For KLaHfSnO6 (P4mm), the density depends on the biaxial strain in the (001) plane. This search finds the biaxial strain in the (001) plane that gives a density of 6.907 g/cm³, within 0.020 g/cm³. The calculations are done with PBEsol in VASP. The available settings are limited to 0, +1.2, +2.4 and +3.6 %.

At 0 %, the first run gives 7.034 g/cm³.
The current value is too high. It is known that stretching a crystal usually lowers its density. The search therefore moves to +2.4 %, which gives 6.793 g/cm³.
A linear estimate from the last two runs puts the target near +1.3 %. The closest setting that can be used is +1.2 %. It gives 6.915 g/cm³.
This value lies within the tolerance. The search is complete after three runs.